Goal: find the strain along [0001] under uniaxial stress at which PtTe2 (CdI2 type) has a volume per atom of 26.47 Å³, within 0.03 Å³. We use rev-vdW-DF2 calculations in CP2K. Values are available at 0, +1, +2 and +3 %. Other settings have no entries.

At 0 %, the first run gives 26.31 Å³. The last value was too low. It is known that stretching a crystal usually gives it more volume. The next run therefore uses +2 %, and the result is 26.66 Å³. A straight line through the last two runs reaches the target at about +0.9 %. The nearest available setting is +1 %. It gives 26.48 Å³. This matches the target of 26.47 Å³ within the tolerance. The search stops after three runs.

All runs from this search are listed below in the order they were made.

| strain (%) | volume per atom (Å³) |
|---|---|
| 0 | 26.31 |
| 2 | 26.66 |
| 1 | 26.48 |